SnTe (rock salt): adjusting the uniaxial strain along y to reach a set volume per atom

For SnTe (rock salt), we look for the uniaxial strain along y at which the volume per atom comes to 33.58 Å³, allowing a deviation of 0.10 Å³. Each run uses r2SCAN in the unnamed plane-wave code. Calculations are available only at the following settings: -2.98, -2.32, -0.85, -0.13, 0 and +3.7 %.

The first run, at −0.13 %, gives 32.29 Å³.

So far the result is too low. We know that stretching a crystal usually gives it more volume. Following that, the next run uses +3.7 % and yields 33.52 Å³. We have reached the target of 33.58 Å³ within the tolerance, so we stop.